### Band gap across crystals that contain gallium: search for a target value

Goal: a band gap of 4.85 eV (tolerance 0.10 eV) among 11 crystals that contain gallium. Method: r2SCAN0 in VASP 6.6.1, one candidate per run. For each candidate, the volume per atom from earlier calculations is as follows.

| candidate | structure | volume per atom (Å³) |
|---|---|---|
| GaAs | wurtzite | 22.33 |
| AgGaS2 | P-4m2 | 21.30 |
| GaInAs2 | P3m1 | 25.08 |
| Mg2GaIn3O8 | R-3m | 11.96 |
| GaAgSe2 | P-4m2 | 24.54 |
| GaInN2 | R-3m | 10.76 |
| GaSb | zinc blende | 28.24 |
| GaP | zinc blende | 19.97 |
| Mg2Al3GaO8 | R-3m | 9.47 |
| GaAgTe2 | P-4m2 | 30.27 |
| YGaN2 | R-3m | 11.75 |

Earlier results for crystals that contain gallium show that those with a larger volume per atom mostly have a smaller band gap. I use this to guide the choice.

I began with GaAs, whose band gap I calculated as 2.39 eV. To bring the value up, I picked Mg2GaIn3O8, with a smaller volume per atom (11.96 Å³), and got 4.87 eV. That matches the target of 4.85 eV within the tolerance, so this is the crystal I was after.